### Screening crystals of space group Pm-3m that contain oxygen for a target shear modulus

Which of 16 crystals of space group Pm-3m that contain oxygen has a shear modulus of 64.93 GPa? A deviation of up to 2.00 GPa is accepted. The shear modulus is computed with MACE-MPA-0 in MACE 0.3.16, for one crystal after another. The table below gives the known formation energy of each candidate. The values are taken from earlier calculations.

\begin{tabular}{lr}
\hline
candidate & formation energy (eV/atom) \\
\hline
Yb4SO3 & -2.79 \\
Ba3EuO4 & -2.61 \\
Sr3SnO & -1.57 \\
Sr3PbO & -1.52 \\
Ca3SnO & -1.69 \\
SnPb3O & -0.37 \\
BaCa3O & -0.85 \\
Y3InO & -1.50 \\
Ba3PbO & -1.40 \\
Ba3ZnO & -1.05 \\
Ca3PbO & -1.62 \\
Ce3ZrO8 & -3.56 \\
Sr3ZnO & -1.14 \\
Sc3AlO & -1.52 \\
Hf3NbO8 & -3.36 \\
Ag3IO & -0.17 \\
\hline
\end{tabular}

Earlier results for crystals of space group Pm-3m that contain oxygen show that those with a higher formation energy mostly have a lower shear modulus. This guides the choice of candidates.

The first candidate is Sr3ZnO. Its shear modulus comes out as 22.96 GPa. The target is higher than this result. The next choice is Yb4SO3, whose formation energy is lower, at -2.79 eV/atom. It gives 47.05 GPa. Since the value is too low, the next crystal needs a lower formation energy. Ce3ZrO8 has a formation energy of -3.56 eV/atom. Its calculated value is 64.40 GPa. This is the crystal the search was looking for. It was found after three runs.